Search for a wanted ionisation energy among films that contain carbon

Which of 9 films that contain carbon has an ionisation energy of 4.91 eV, within 0.02 eV? To answer this, the ionisation energy is calculated with PBE+D3(BJ) in CP2K for one candidate after another. The crystal structures had been relaxed with PBEsol before these calculations were run.

Earlier calculations give the band gap of each candidate, as listed below.

```
candidate          crystal structure             film  band gap (eV)
Si4Ge2SnC3(11-20)               P3m1            3.5 Å           0.77
ZnSiCS(11-20)                    R3m            8.2 Å           0.78
Si2Ge4Sn3C(100)                 Imm2            4.0 Å           0.43
SiC(10-10)                    P6_3mc  8.0 Å, H-capped           2.86
Si2GeSnC2(11-20)                P3m1            3.5 Å           0.57
KLaC2O6(100)                  Pmn2_1            7.7 Å           3.29
Sr2Li2TeC(100)                Pmn2_1            8.2 Å           0.30
Si2GeC(100)                   Pmn2_1            9.9 Å           0.37
SiC3(11-20)                      R3m            5.6 Å           0.43
```

Since earlier results for films that contain carbon mostly pair a larger band gap with a higher ionisation energy, the band gap of each candidate serves as a guide to its ionisation energy.

A first calculation for Si2Ge4Sn3C(100) gives an ionisation energy of 4.51 eV. That is too low. A candidate with a larger band gap is needed, so ZnSiCS(11-20) (0.78 eV) comes next and gives 4.73 eV. This is too low, so the next candidate has a larger band gap: SiC(10-10), whose band gap is 2.86 eV. It gives 4.90 eV. That value is close enough to 4.91 eV, so this crystal is the one sought, found after three runs.